**Finding a crystal with the wanted maximum zone-centre phonon frequency without LO shift among crystals of space group P4/mmm**

Our target is a maximum zone-centre phonon frequency without LO shift of 199 cm⁻¹, within 30 cm⁻¹, among 13 crystals of space group P4/mmm. The maximum zone-centre phonon frequency without LO shift is calculated one crystal at a time with PET-OMat-S in UPET 0.3.1. The table lists the volume per atom of each candidate, as known from earlier calculations.

<table>
<tr><th>candidate</th><th>volume per atom (Å³)</th></tr>
<tr><td>BaSc2ZrO6</td><td>13.27</td></tr>
<tr><td>ZrMoN2</td><td>11.11</td></tr>
<tr><td>TiTaSi2</td><td>16.83</td></tr>
<tr><td>Sr2HfCrO6</td><td>13.01</td></tr>
<tr><td>NbCo2Rh</td><td>13.07</td></tr>
<tr><td>K2LiFeH6</td><td>11.93</td></tr>
<tr><td>Ca2TiRuO6</td><td>11.82</td></tr>
<tr><td>LaVSO2</td><td>15.46</td></tr>
<tr><td>Ti2AlRu</td><td>15.36</td></tr>
<tr><td>Pt2WMo</td><td>15.48</td></tr>
<tr><td>W3MoO12</td><td>14.24</td></tr>
<tr><td>Mn2ZnCd</td><td>15.50</td></tr>
<tr><td>Al4GaCo5</td><td>11.66</td></tr>
</table>

Among crystals of space group P4/mmm, a larger volume per atom mostly goes with a lower maximum zone-centre phonon frequency without LO shift, according to earlier results. That helps us pick the next candidate.

First up is BaSc2ZrO6, with a maximum zone-centre phonon frequency without LO shift of 806 cm⁻¹.

Too high, so we move to a larger volume per atom and try Mn2ZnCd (15.50 Å³), which gives 214 cm⁻¹.

This crystal meets the target, and we stop after two runs.